A target volume per atom for Ga2In2Se3S (P3m1): search over the biaxial strain in the (0001) plane

The volume per atom of Ga2In2Se3S (P3m1) is to be brought to 26.52 Å³, within 0.07 Å³. The required biaxial strain in the (0001) plane is found by runs with r2SCAN+D3(BJ), done in VASP. Only the settings -2, -1, 0, +1 and +2 % are available for runs.

The first run is made at 0 %. It gives 26.16 Å³. The present value is too low. The side to search is set by a known relation: stretching a crystal usually gives it more volume. Accordingly +2 % is used. It yields 26.82 Å³. From a linear estimate, the target is expected near +1.1 %. So +1 % is used, as the closest setting. The result is 26.50 Å³. The tolerance is met, so no further runs are needed.